The 12 candidates are crystals that contain barium, and the aim is a density of states near the Fermi level of 0.442 states/eV per atom within 0.010 states/eV per atom. Calculations use r2SCAN in the unnamed code, one candidate per run. Prior to these calculations, all structures had been relaxed with PBEsol.

The mean atomic mass of each candidate is already known and is listed below.

| candidate | structure | mean atomic mass (u) |
|---|---|---|
| BaAg2As2 | I4/mmm | 100.6 |
| BaFe2As2 | I4/mmm | 79.8 |
| Ba2SrPt3Sb3 | R32 | 145.9 |
| BaTiTeO2 | I4mm | 69.0 |
| Ba2MnCrO6 | P4/mmm | 47.8 |
| BaAlGe | I4_1md | 79.0 |
| Ba2CrNiO6 | P4/mmm | 48.1 |
| BaCo2As2 | I4/mmm | 81.0 |
| Ba2VCoO6 | Pmm2 | 48.1 |
| BaZnGaPt | R3m | 116.9 |
| BaCaRu2O6 | Pm | 47.6 |
| Ba2MgCrO6 | P4/mmm | 44.7 |

Among crystals that contain barium, a higher mean atomic mass has mostly gone with a higher density of states near the Fermi level in earlier results. The choice is guided by this. First candidate: Ba2MgCrO6. Result: 0.354 states/eV per atom. The result is too low, so a crystal with a higher mean atomic mass is taken next: BaTiTeO2, with 69.0 u. It gives 0.278 states/eV per atom. Against the rule of thumb, BaTiTeO2 moved the result away from the target. Clearly the mean atomic mass is not the only factor, and the search goes on. Since the last value falls short of the target, a candidate with a higher mean atomic mass is chosen. BaAg2As2 (100.6 u) gives 0.327 states/eV per atom. To bring the result up, BaZnGaPt is calculated next, with a higher mean atomic mass of 116.9 u. It gives 0.444 states/eV per atom. This crystal meets the target. The search was completed in four runs.